The question here is which biaxial strain in the (0001) plane gives Cu2AsCl (P3m1) a Fermi velocity of 4.66 ×10⁵ m/s, within 0.02 ×10⁵ m/s. It is answered by a series of PBEsol calculations in GPAW 26.7.0. Calculations are available only at the settings -1, 0, +1 and +2 %.

The initial run is made at 0 % and gives 4.99 ×10⁵ m/s.
The first result exceeds the target. To learn which way the value changes, a second run is made at +2 %, and it yields 4.67 ×10⁵ m/s.
That result is within the tolerance, and the search is complete after two runs.